**A search over the pressure for a target mean nearest-neighbour distance of NiCuPdSn (F-43m)**

For NiCuPdSn (F-43m), the mean nearest-neighbour distance depends on the pressure. The aim is a mean nearest-neighbour distance of 2.615 Å, within 0.002 Å. We calculate it with PBEsol in Quantum ESPRESSO 7.5. Runs are possible at 0, 2.5, 5 and 7.5 GPa, and at no other setting.

A first calculation at 7.5 GPa yields 2.604 Å.
So far the result is too low. It is known that pressure usually brings the atoms closer together. The search therefore moves to 5 GPa. The value there is 2.615 Å.
The target of 2.615 Å is thus met. The search required two runs.